To find the biaxial strain in the (110) plane that gives MnAl2Co (P4/mmm) a density of states near the Fermi level of 0.723 states/eV per atom (within 0.005 states/eV per atom), I ran a series of PBEsol calculations in VASP. Of all the settings one might want, only -2.4, -1.2, 0, +1.2 and +2.4 % can actually be computed.

At 0 % the result is 0.655 states/eV per atom. That is too low, and from one run alone it is not clear which way to go, so a second run is made at -1.2 %. It gives 0.633 states/eV per atom. Fitting a straight line to the last two runs gives roughly +3.7 %. Taking the nearest available setting, +2.4 %, the result is 0.726 states/eV per atom. This result is close enough to 0.723 states/eV per atom, and the search ends after three runs.